My question here is simple: what pressure brings the density of KLaAs (Imm2) to 4.80 g/cm³, give or take 0.03 g/cm³? To find out, I ran PET-MAD-S 1.6 calculations in UPET 0.3.1. Only the following settings could be computed: 0, 2, 4 and 6 GPa.

At 0 GPa, the result is 4.55 g/cm³. So far the value was too low. It is well established that pressure raises the density, so the next setting to try was 4 GPa, and it gave 4.99 g/cm³.

A straight line through the last two runs reaches the target at about 2.3 GPa. The nearest setting available is 2 GPa, and it gives 4.78 g/cm³. This falls within the tolerance, and I stopped there.

For completeness, here are all the runs described above, in the order I made them.

```
pressure (GPa)  density (g/cm³)
0                          4.55
4                          4.99
2                          4.78
```